### Which biaxial strain in the (0001) plane brings the volume per atom of Zr3Si3N8 (R3) to a set value

We look for the biaxial strain in the (0001) plane that brings the volume per atom of Zr3Si3N8 (R3) to 11.426 Å³, allowing a deviation of 0.040 Å³. The runs are PET-OMAD-S calculations carried out in UPET. Calculations are available only at -2.4, -1.2, 0, +1.2 and +2.4 %, so the answer has to be chosen from among these settings.

Starting at 0 %, the result is 11.673 Å³.
As the value we have is too high, we use the fact that stretching a crystal usually gives it more volume to decide where to go next. This points to -1.2 %, for which the calculation gives 11.450 Å³.
That is close enough to the target, and the search is complete after two runs.